The question is which of 12 crystals of space group Cc has a formation energy of -0.769 eV/atom, within 0.060 eV/atom. The formation energy is calculated with PBE in GPAW 26.7.0, one candidate at a time.

The candidates are listed below together with their known mean atomic masses.

```
candidate      mean atomic mass (u)
YMg2VO6                        28.4
SiGe3O8                        31.2
CoNi2Ru                        69.3
SrAgAsS3                       61.1
GaCuTeSe                       85.0
AlAgTeSe                       85.4
MnAgAsS3                       55.7
Al2GaInSb2As2                  79.0
MgZn3O4                        35.6
Cd3TeSeS                       96.0
Li2GeSeS2                      38.3
AlIn2As3                       80.2
```

In earlier results for crystals of space group Cc, the mean atomic mass and the formation energy mostly rise together, and this relation guided which candidate came next.

The first candidate is SiGe3O8, whose formation energy comes out as -1.815 eV/atom.

The result lies below the target, and the search moves to a higher mean atomic mass. For SrAgAsS3 (61.1 u) the calculation yields -0.778 eV/atom.

Its result meets the target of -0.769 eV/atom within the tolerance, which identifies it as the crystal sought.